# Search over pressure for the target density of ZrCl4 (P2/c)

Target: a density of 3.068 g/cm³ for ZrCl4 (P2/c), tolerance 0.030 g/cm³. Variable: pressure. Calculations: r2SCAN+D3(BJ) in VASP. Only the settings 0, 1.5, 3 and 6 GPa can be run.

The search starts at 0 GPa, which gives 2.837 g/cm³. Status: too low. Because pressure raises the density, the search moves to 1.5 GPa, which yields 3.082 g/cm³.

The result meets the target of 3.068 g/cm³ within tolerance. The search ends after two runs. Interpolating between the runs places the exact value of 3.068 g/cm³ near 1.41 GPa.